The maximum atomic spin moment of TiTaCo8Cu2 (R3m) as a function of strain along [0001] under uniaxial stress: work so far

At which strain along [0001] under uniaxial stress does TiTaCo8Cu2 (R3m) reach a maximum atomic spin moment of 1.009 μB, within 0.005 μB? We settle this with PBEsol calculations done in VASP 6.6.1. Only the settings -3, -2, -1 and 0 % are available for runs.

The first run, at -1 %, gives 0.978 μB.
That is too low, and one run does not tell us which way to go, so we made a second run at 0 %. It gives 0.947 μB.
A straight line through the last two runs reaches the target at about -2.0 %. The nearest setting available is -2 %, and it gives 1.011 μB.
This result is inside the tolerance, so the search is complete.

The following table gives every run from this report, listed in the order in which it was done.

```
strain (%)  max. spin moment of an atom (μB)
-1                                     0.978
0                                      0.947
-2                                     1.011
```